## Determination of the share of Mg replaced by Zn at which Mg2TeS (P3m1) attains a target mean nearest-neighbour distance

The question addressed was at which share of Mg replaced by Zn the mean nearest-neighbour distance of Mg2TeS (P3m1) attains 2.4646 Å, within 0.0070 Å. It was answered by PBEsol calculations performed with the unnamed plane-wave code. Only the settings 0, 33.3, 66.7, 83.3 and 100 % can be used for the runs.

The first run, at 83.3 %, gave 2.4237 Å.

The first value lies below the target. To establish which way to proceed, a second run was carried out at 33.3 %. The result was 2.4641 Å.

The value of 2.4641 Å at 33.3 % satisfies the target. The search was ended after two runs.